Data on point defects in crystals that contain hafnium: selection by maximum gap near the Fermi level

Which of 13 point defects in crystals that contain hafnium has a maximum gap near the Fermi level of 0.958 eV, within 0.100 eV? The maximum gap near the Fermi level is calculated for one candidate at a time, with PBE in GPAW.

The distance to the site's neighbours of each candidate, known from earlier calculations, is listed in the following table.

```
candidate  crystal structure                                                               defect  mean distance to neighbours (Å)
Ba2ZrHfO6             P4/mmm                                                             8.33% Cl                            2.530
HfIN                       –                                    Te-doped, sheet, cell of 24 atoms                            3.471
HfGeSn2O8               Cmm2                                           Bi-doped, cell of 24 atoms                            2.218
HfSnO4                  Cmmm  Bi-doped, +1.6% biaxial strain in the (100) plane, cell of 24 atoms                            2.237
Hf2SiGeO8                I-4                                           Ta-doped, cell of 24 atoms                            2.187
HfO2                P4_2/nmc                       12.5% F, −3% biaxial strain in the (001) plane                            2.292
ZrHfO4                 P-4m2                                           Cu-doped, cell of 24 atoms                            1.968
HfAg4S4                I-42m                                           Se-doped, cell of 36 atoms                            2.669
Hf3N4                  I-43d                                            S-doped, cell of 28 atoms                            2.558
HfTi3O8                 Cmmm                                            V-doped, cell of 24 atoms                            1.958
Hf3Se2S4                   –                                    As-doped, sheet, cell of 27 atoms                            2.674
HfAl2CdO6              P-3m1                                           Ag-doped, cell of 40 atoms                            2.338
HfZnF6                 Fm-3m                                           Cr-doped, cell of 32 atoms                            2.072
```

Earlier results for point defects in crystals that contain hafnium show that those with a larger distance to the site's neighbours mostly have a smaller maximum gap near the Fermi level. This was used to guide the choice of candidates.

The first candidate is Ta-doped Hf2SiGeO8, and its maximum gap near the Fermi level comes out as 3.486 eV.

The last value lies above the target. Moving to a larger distance to the site's neighbours, As-doped Hf3Se2S4 (2.674 Å) is calculated, and 0.645 eV is obtained.

A straight line through the last two results puts the target at a distance to the site's neighbours of about 2.620 Å. Of the remaining candidates, Se-doped HfAg4S4 comes closest (2.669 Å), and it gives 1.005 eV.

The target of 0.958 eV is matched within the tolerance by this crystal, and the search was closed after three runs.